We searched 12 crystals of space group R-3m for one with a density of 15.715 g/cm³ (within 0.400 g/cm³). Candidates were calculated one after another with MEAM in LAMMPS.

For each candidate, the mean atomic mass was known beforehand:

\begin{tabular}{lr}
\hline
candidate & mean atomic mass (u) \\
\hline
TiNi & 53 \\
NiCu3 & 62 \\
NiCu4 & 63 \\
CoPt & 127 \\
Cu4Pt & 90 \\
TiAlN2 & 26 \\
Ni4Pd & 68 \\
TiPd & 77 \\
TiPt & 121 \\
Fe5Ni & 56 \\
NiPd & 83 \\
FePt & 125 \\
\hline
\end{tabular}

The choice followed earlier results for crystals of space group R-3m, in which a higher mean atomic mass was mostly accompanied by a higher density.

The search began with Cu4Pt. Its density was 11.705 g/cm³. The result fell short of the target, so we went to CoPt, whose mean atomic mass of 127 u is higher. It gave 15.484 g/cm³. So this was the crystal in question, found after two runs.